### Effective electron mass among crystals that contain tantalum

This search looks for a crystal among 12 crystals that contain tantalum whose effective electron mass comes to 0.26 mₑ, to within 0.04 mₑ. Each is calculated in turn with r2SCAN in the unnamed code. For each candidate, band gap is already known from earlier calculations:

```
candidate             band gap (eV)
Li2TaNbO6 (P4/m)               2.51
BaTaAlPbO6 (F-43m)             3.88
TaAgO3 (R-3c)                  2.32
Cs2TaNbO6 (P4/mmm)             1.71
Li2TaNbO6 (C2)                 4.25
LiTa2CuO6 (R32)                1.07
Mg2TaN3 (C2/m)                 1.54
Ba5Ta2Nb2O15 (P-3m1)           3.71
TaAu3Te2S2 (Cmm2)              0.93
TaCuO3 (R-3c)                  0.91
Ta2S5 (C2/c)                   0.63
K4TaSbO6 (P3)                  3.52
```

Earlier results on crystals that contain tantalum show a trend: where band gap is larger, effective electron mass is mostly larger. Candidates are chosen with this in mind.

BaTaAlPbO6 is run first and gives 0.47 mₑ. The result is above target, so K4TaSbO6, with a smaller band gap of 3.52 eV, is next. It gives 1.32 mₑ. K4TaSbO6 breaks the rule of thumb. Other factors besides band gap matter here. Result too high. Next candidate TaAu3Te2S2, band gap 0.93 eV, smaller than before. Result 0.26 mₑ. TaAu3Te2S2 gives 0.26 mₑ. Target met after three runs.